Finding which of the 13 crystals that contain zinc has a band gap of 1.45 eV, within 0.10 eV, meant calculating the candidates one after the other, which I did with HSEsol in VASP. For the structures, I took the ones previously relaxed with PBE. The table below lists the mean atomic mass of each candidate, which was already known.

| candidate | structure | mean atomic mass (u) |
|---|---|---|
| ZnGeP2 | I-42d | 50 |
| HfZn2SnN4 | Pc | 60 |
| MgZn3O4 | Pm | 36 |
| ZnSnP2 | I-42d | 62 |
| MgZn3O4 | Pmn2_1 | 36 |
| ZnSnAs2 | P3m1 | 83 |
| Zn2CdS3 | Cmc2_1 | 57 |
| Zn2SeS | R3m | 60 |
| MgZn4Te4Se | Imm2 | 88 |
| Zn2PbSeS2 | P3m1 | 80 |
| Mn2ZnCoF8 | P2/m | 32 |
| ZnSiP2 | I-42d | 39 |
| ZnBi3N | Pm-3m | 141 |

Earlier results for crystals that contain zinc show that those with a higher mean atomic mass mostly have a smaller band gap, and I used this to guide the choice. The search began with ZnSnAs2, at 0.00 eV. The value fell short, so I went on to ZnSiP2, whose mean atomic mass of 39 u is lower. It came out at 1.97 eV. A linear estimate from the last two results gives a mean atomic mass of roughly 51 u, so I took ZnGeP2, the nearest of those left at 50 u, and got 1.89 eV. That is too high, so next I took a crystal with a higher mean atomic mass: ZnSnP2, whose mean atomic mass is 62 u. It gave 1.44 eV. This is therefore the crystal the search was meant to find, reached after four runs.